Which of 9 carbon-doped crystals has a substitution energy of 1.272 eV, within 0.090 eV? The substitution energy is calculated with PBE in the unnamed plane-wave code for one candidate at a time.

For each candidate, earlier calculations give the change in volume per atom shown in the table.

| candidate | crystal structure | defect | change in volume (%) |
|---|---|---|---|
| Si2GeN4 | Imma | C-doped, cell of 28 atoms | 1.1 |
| Si3N4 | P31c | C-doped, cell of 28 atoms | 1.3 |
| ZrNbN2 | P-6m2 | C-doped, cell of 36 atoms | 0.3 |
| La2PN | R-3m | C-doped, +1% biaxial strain in the (0001) plane, cell of 28 atoms | 0.5 |
| TiPN3 | Amm2 | C-doped, cell of 30 atoms | 1.1 |
| YSc3AlN5 | R3m | C-doped, cell of 30 atoms | 0.7 |
| Y2ScAlN4 | R-3m | C-doped, cell of 32 atoms | 0.9 |
| MoN | P6_3mc | C-doped, cell of 32 atoms | 0.2 |
| Sc4In3N7 | C2/m | C-doped, cell of 28 atoms | 0.8 |

Since earlier results for carbon-doped crystals show a larger change in volume per atom mostly going with a higher substitution energy, the candidates are chosen accordingly. First comes C-doped Y2ScAlN4, with a substitution energy of 3.351 eV. With the result above the target, C-doped MoN is chosen for its smaller change in volume per atom of 0.2 %. It gives 0.778 eV. By a linear estimate from the last two results, the target corresponds to a change in volume per atom of about 0.3 %. The closest remaining candidate, C-doped ZrNbN2 at 0.3 %, gives 1.264 eV. Since this is within the tolerance of the target value, this crystal is the one that was looked for, found after three runs.